The task is to pick from 11 crystals of three elements the one whose minimum direct gap is 3.99 eV, to within 0.10 eV. Each candidate in turn is calculated with PBE0@PBE, using GPAW. The geometries come from an earlier relaxation with PBEsol.

The candidates and their known mean atomic mass are as follows.

| candidate | mean atomic mass (u) |
|---|---|
| CdSnO3 (R-3) | 55.8 |
| Ga3As2N (Cc) | 62.2 |
| AgAsF4 (Pmn2_1) | 43.1 |
| CsAgO (Cmcm) | 85.6 |
| Rb2PtCl6 (Fm-3m) | 64.3 |
| MgCdSe2 (I-42d) | 73.7 |
| ZrHfS4 (Pc) | 66.3 |
| HfSi3O8 (P2/m) | 32.6 |
| MgZn2O3 (Imm2) | 33.8 |
| SrZrO3 (I4/mcm) | 45.4 |
| Ca3SbN (Pm-3m) | 51.2 |

Earlier results on crystals of three elements show mean atomic mass and minimum direct gap moving in opposite directions in most cases. So a higher mean atomic mass points to a smaller minimum direct gap.

Starting with MgCdSe2, we obtain 3.15 eV. Since the value is too low, the next candidate has a lower mean atomic mass. That is Rb2PtCl6, with 64.3 u. Its result is 3.99 eV. This crystal fits. No further candidate is needed.